## Finding a crystal with a given minimum optical phonon frequency among crystals that contain cadmium

This section identifies which of 8 crystals that contain cadmium has a minimum optical phonon frequency of 96.0 cm⁻¹, within 3.0 cm⁻¹. We calculated candidates one by one with r2SCAN+D3(BJ)-ATM in the unnamed code.

Earlier calculations provide the volume per atom for all candidates. The table lists them.

```
candidate  structure  volume per atom (Å³)
CdCl2           R-3m                 25.03
ZnCdC2O6         R-3                 10.30
ZnCdSe2        P-4m2                 25.33
Zn2CdTe3       I-4m2                 30.27
MgCdSn2P4        I-4                 24.96
ZnCdO2         P-4m2                 13.76
ZnCdTe2        P-4m2                 31.33
CdGeO3           R-3                 11.25
```

For crystals that contain cadmium, earlier results show that the minimum optical phonon frequency is mostly lower where the volume per atom is larger. The search made use of this.

We began with ZnCdC2O6, which gives 122.8 cm⁻¹. The value is too high. The next candidate, ZnCdO2, has a larger volume per atom of 13.76 Å³ and gives 95.6 cm⁻¹. Its value matches 96.0 cm⁻¹ within the tolerance, so this crystal is the one we looked for.